The static permittivity of crystals that contain gallium and selection of a candidate with the target value

The aim was to find which of 11 crystals that contain gallium has a static permittivity of 9.47 to within 0.10. Candidates were calculated one after another with the unnamed code at the r2SCAN level.

Below, the band gap known from earlier calculations is tabulated for each of the candidates.

```
candidate	band gap (eV)
Ga2TeSeS (Cc)	2.26
Ga2TeS2 (I4_1md)	2.49
GaAgO2 (P6_3/mmc)	1.13
Zn2GaCuS4 (I-42m)	1.75
AlGa5N6 (P31m)	2.75
Sc3AlGaInN6 (Cm)	1.71
GaSe (Pnnm)	1.51
KMg2GaS4 (I-42m)	3.35
GaCuO2 (R-3m)	1.30
GaP (zinc blende)	1.85
GaCd2AgSeS3 (Cm)	1.31
```

Earlier results for crystals that contain gallium show that those with a larger band gap mostly have a lower static permittivity. This trend was used to guide the choice of candidates.

For KMg2GaS4, the first candidate, the static permittivity was calculated as 7.63. A crystal with a smaller band gap was required, since the result was too low. For AlGa5N6, with 2.75 eV, the calculation yielded 9.56. Agreement within the tolerance was thereby obtained, and the search among the crystals was ended after two runs.